Runs with PBE in GPAW 26.7.0 search for the pressure that brings the maximum zone-centre phonon frequency without LO shift of Si5Ge (P3m1) to 508 cm⁻¹, within 1 cm⁻¹. The available settings are 0, 1, 2, 3 and 4 GPa, and nothing in between can be run.

Run one: 0 GPa, giving 494 cm⁻¹. Run one took an extreme setting and fell short. Settings on one side are all that is left. Trying 2 GPa gives 505 cm⁻¹. Drawing a straight line through the last two results puts the target at about 2.5 GPa. The run at 3 GPa, the nearest setting, gives 510 cm⁻¹. No setting hits the target. 2 GPa and 3 GPa are neighbours, and 508 cm⁻¹ lies between their results, but neither result is within the tolerance. Closest is 3 GPa, with 510 cm⁻¹. A straight line between the two reaches 508 cm⁻¹ at about 2.6 GPa.